Finding a target band gap among crystals that contain gallium

The question was which of 11 crystals that contain gallium had a band gap of 1.3 eV, within 0.1 eV. It was answered by PBE calculations in Quantum ESPRESSO, one candidate after another.

The following table lists the mean atomic mass of each candidate, which was known before any calculation.

| candidate | mean atomic mass (u) |
|---|---|
| Ga6AsP5 (Pmm2) | 54.01 |
| AlGa3Sb2P2 (I2_12_12_1) | 67.70 |
| YGaP2 (P-4m2) | 55.14 |
| Ga2AsP (Pmn2_1) | 61.34 |
| GaIn5Sb2As3P (Cm) | 95.26 |
| GaInSb2 (P4/mmm) | 107.02 |
| Al2Ga5InAs8 (Cm) | 69.80 |
| Ga2PbO4 (Ama2) | 58.66 |
| Ga3InAsN3 (Amm2) | 55.12 |
| GaAlN2 (Ima2) | 31.18 |
| Ga5SbAs4 (R3m) | 77.01 |

In earlier results for crystals that contain gallium, those with a higher mean atomic mass mostly had a smaller band gap, and this trend guided the search.

First, YGaP2 was calculated, giving 0.3 eV. Being too low, this pointed to a crystal with a lower mean atomic mass. The choice was GaAlN2, with 31.18 u, and it gave 2.6 eV. This was too high, so a crystal with a higher mean atomic mass came next: Ga6AsP5, with a mean atomic mass of 54.01 u. It gave 1.3 eV. The search ended here, since this crystal was the one being looked for.